Control of the volume per atom of La2Ni2I (P-6m2) by biaxial strain in the (11-20) plane

The target is a volume per atom of 24.45 Å³ ± 0.02 Å³ for La2Ni2I (P-6m2). The required biaxial strain in the (11-20) plane is found from PBEsol runs in Quantum ESPRESSO. The accessible settings are restricted to -2.25, -1.5, -0.75 and 0 %.

The run at −1.5 % returns 24.59 Å³.

The result so far is too high. Given that stretching a crystal usually gives it more volume, −2.25 % is run next and yields 24.44 Å³.

This satisfies the tolerance, and the search is complete after two runs.

Interpolation between the runs places exactly 24.45 Å³ at about −2.200 %.